**ZnAlGaS4 (I-4): determination of the pressure required for a specified minimum direct gap**

This memo sets out a search for the pressure giving ZnAlGaS4 (I-4) a minimum direct gap of 3.15 eV within 0.01 eV, using optB88-vdW calculations in SIESTA. Structural relaxation was carried out separately, with r2SCAN, prior to these calculations. Only the settings 0, 0.5, 1 and 2 GPa are available for calculation.

At 0 GPa the result is 3.08 eV.

The first result, taken at the end of the range, falls short of the target. That leaves settings on one side only, and 1 GPa is tried next, giving 3.15 eV.

The result is within tolerance of the target of 3.15 eV, and the search closes here.